Task: among 10 crystals with the spinel structure, locate one whose lattice parameter a lies within 0.1000 Å of 10.4997 Å. Each candidate gets its own LDA calculation in CP2K. For guidance we list the known mean atomic mass of each candidate:

\begin{tabular}{lr}
\hline
candidate & mean atomic mass (u) \\
\hline
FeNi2S4 & 43 \\
CdAl2O4 & 33 \\
FeNi2Te4 & 98 \\
In2CdS4 & 67 \\
Ge2SiN4 & 33 \\
Mg2SnO4 & 33 \\
ZnAl2S4 & 35 \\
La2CdS4 & 74 \\
ZnAl2O4 & 26 \\
ZnAl2Se4 & 62 \\
\hline
\end{tabular}

Among crystals with the spinel structure, a higher mean atomic mass mostly goes with a larger lattice parameter a, according to earlier results. The search uses this to pick candidates.

1. We start with ZnAl2S4 and get 9.8949 Å.
2. Since the value is too low, we try FeNi2S4, which has a higher mean atomic mass (43 u). Result: 9.1643 Å.
3. The result for FeNi2S4 moves away from the target, against the rule of thumb. So the mean atomic mass is not all that counts, and we continue. Since the value is too low, we try In2CdS4, which has a higher mean atomic mass (67 u). Result: 10.7909 Å.
4. We fit a straight line to the last two results and find a mean atomic mass of about 63 u. Among the rest, ZnAl2Se4 (62 u) is nearest. It gives 10.4794 Å.

This is the crystal we want, and the search ends.